**Which share of Ga replaced by In gives Ga3AsP2 (Cmc2_1) the wanted lattice parameter b**

I looked for the share of Ga replaced by In that brings the lattice parameter b of Ga3AsP2 (Cmc2_1) to 6.7113 Å, within 0.0300 Å, using PBEsol in VASP 6.6.1 and trying one setting after another. The settings open to us are 0, 16.7, 66.7, 83.3 and 100 %, and no other values can be run.

At 16.7 %, the first calculation came out at 6.8149 Å. The value was too high. A single run says nothing about the direction, so the second run went to 83.3 %, where the result was 7.1745 Å. That step went the wrong way, so I tried 0 %, on the other side, which gave 6.7237 Å. Since this lies within the tolerance, the search was complete after three runs.